At which thickness of a film with (10-10) faces does the density of states near the Fermi level of Ta2N (CdI2 type) come to 0.639 states/eV per atom, within 0.010 states/eV per atom? Calculations with LDA, run in GPAW 26.7.0, are used to find out. These calculations start from structures that had already been relaxed with PBE. Runs can be carried out at 5.4, 8.1, 10.8 and 13.4 Å, and nowhere in between.

At 5.4 Å, the first calculation gives 0.988 states/eV per atom. A value above the target from the first run, taken at an end of the range, leaves only one direction open. Next in that direction is 10.8 Å, with a result of 0.607 states/eV per atom. Between 5.4 Å and 10.8 Å the value must pass the target. At 8.1 Å, in between, the result is 0.642 states/eV per atom. As this is within the tolerance around the target, the search ends.